Among 11 crystals of space group P-62m, we want the one that reaches a minimum direct gap of 2.051 eV, within 0.090 eV. We compute the minimum direct gap with r2SCAN in VASP 6.6.1, one crystal after another.

Here is the mean nearest-neighbour distance for each candidate, taken from earlier calculations.

```
candidate,mean nearest-neighbour distance (Å)
Mg4PBr5,2.5618
K5CuSe3,2.8850
Ca2PH3O6,1.3980
K5AgSe3,2.9849
Sr2H3NO6,1.3408
RbO,2.1560
Mg4PI5,2.6671
NaCaP,2.9019
Zn2SnF6,2.0869
CaLiP,2.7635
K5AgS3,2.8832
```

For crystals of space group P-62m, earlier results tell us something useful: when the mean nearest-neighbour distance is larger, the minimum direct gap is mostly smaller. So we let the mean nearest-neighbour distance steer the search.

1. We try NaCaP first and find 1.752 eV.
2. That lands too low. We choose Mg4PI5, which has a smaller mean nearest-neighbour distance of 2.6671 Å, and get 1.994 eV.

That is the one we want, so we stop the search after two runs.